The task was to set the biaxial strain in the (0001) plane so that Sc3AlInN5 (R3m) had a volume per atom of 11.42 Å³, within 0.03 Å³. Calculations with r2SCAN in VASP 6.6.1 answered it. The available settings were 0, +1, +2 and +3 %. No others could be used.

At 0 %, the first run gave 11.08 Å³.
The current value was too low. The next step followed from the fact that stretching a crystal usually gives it more volume. We chose +2 %. It gave 11.43 Å³.
This was within the tolerance. The search stopped.